## Finding a crystal with a chosen maximum atomic spin moment among crystals of the Cu3Au type

I want to find, among 12 crystals of the Cu3Au type, one with a maximum atomic spin moment of 1.7 μB, within 0.1 μB. I compute the candidates one after another with PBEsol in FLEUR. Known values of the density of states near the Fermi level, from earlier calculations, for each candidate:

| candidate | DOS within 0.2 eV of the Fermi level (states/eV per atom) |
|---|---|
| Ce3In | 3.298 |
| Mn3Pd | 1.299 |
| FeAu3 | 1.512 |
| Co3Ge | 1.690 |
| Ce3Tl | 3.326 |
| NiPt3 | 1.591 |
| Co3Au | 1.039 |
| NbFe3 | 1.064 |
| ZrCo3 | 1.224 |
| Ce3Ga | 3.136 |
| Fe3Mo | 1.104 |
| CrIr3 | 0.713 |

Among crystals of the Cu3Au type, a higher density of states near the Fermi level has mostly gone with a smaller maximum atomic spin moment in earlier results. I let this guide my choice.

1. The first candidate is Ce3In, which gives 0.6 μB.
2. Since the result falls short of the target, I choose Co3Ge, with a lower density of states near the Fermi level of 1.690 states/eV per atom. It yields 0.9 μB.
3. With the result below the target, I go to a lower density of states near the Fermi level and calculate CrIr3 (0.713 states/eV per atom). It gives 1.6 μB.

With this crystal the target is met, and I end the search after three runs.